This entry searches for the biaxial strain in the (001) plane at which Fe5Co3Ni2 (Cmmm) has a density of states near the Fermi level of 1.03 states/eV per atom, within 0.01 states/eV per atom. All runs use PBEsol in VASP. Runs are available only at -1, 0, +1 and +2 %.

The search starts at 0 %. The result is 1.09 states/eV per atom.

The value is above the target. With one run the direction is not known, so the second run is at +2 %. Result: 1.03 states/eV per atom. That is close enough to 1.03 states/eV per atom. Search done after two runs.